Screening crystals that contain nitrogen by band gap

Among 9 crystals that contain nitrogen, I looked for one with a band gap of 3.56 eV, within 0.10 eV, calculating the band gap with PBEsol0 in PySCF for one candidate at a time. For the structures themselves, I relied on an earlier relaxation with r2SCAN. Each candidate's mean atomic mass, known in advance, is given below:

```
candidate    structure  mean atomic mass (u)
AlN        zinc blende                    20
NbN             I4_1md                    53
ScN           P6_3/mmc                    29
GaN           wurtzite                    42
GaAlN2           P-4m2                    31
Al3InP3N          Pmm2                    38
AlN           wurtzite                    20
GaN        zinc blende                    42
RbN3            P4/mmm                    32
```

For crystals that contain nitrogen, earlier results indicate that the band gap is mostly smaller where the mean atomic mass is higher. The choice of candidates followed this.

The first candidate was NbN, for which the band gap came out as 1.50 eV. As the value was too low, I moved to GaN (wurtzite), whose mean atomic mass of 42 u is lower. It gave 3.61 eV. This crystal is therefore the one sought, found after two runs.